### Finding the biaxial strain in the (010) plane that gives Ag2HgSiTeSe3 (Cm) a wanted volume per atom

We want to find the biaxial strain in the (010) plane at which Ag2HgSiTeSe3 (Cm) attains a volume per atom of 28.292 Å³, to within 0.040 Å³. This is done with a series of calculations using PET-OMat-S in UPET. For this question we are restricted to runs at -1.5, -0.75, 0, +0.75 and +1.5 %.

At 0 %, the initial run gives a value of 28.079 Å³. The result up to this point is too low. It is known that stretching a crystal usually gives it more volume, so the setting has to be shifted accordingly, and with +0.75 % the calculation gives 28.299 Å³. This meets the target of 28.292 Å³ within the tolerance, and so the search is finished.